For Se (P3_121), the question was at which share of Se replaced by S its bulk modulus would equal 27.43 GPa, within 0.60 GPa. It was answered with PBE+D3(BJ) calculations run in VASP. The calculations could be set up only at the following settings: 0, 16.7, 50, 83.3 and 100 %.

The starting point was 16.7 %, where the value came out as 24.84 GPa. Since the result was too low and a single run did not show the direction, 50 % was tried next. The value there was 20.24 GPa. The step had been in the wrong direction. A run at 0 %, on the opposite side, gave 27.63 GPa. This met the target within the tolerance. In all, three runs were made.

Every run mentioned above appears in the table below, in the order it was made.

| share replaced (%) | bulk modulus (GPa) |
|---|---|
| 16.7 | 24.84 |
| 50 | 20.24 |
| 0 | 27.63 |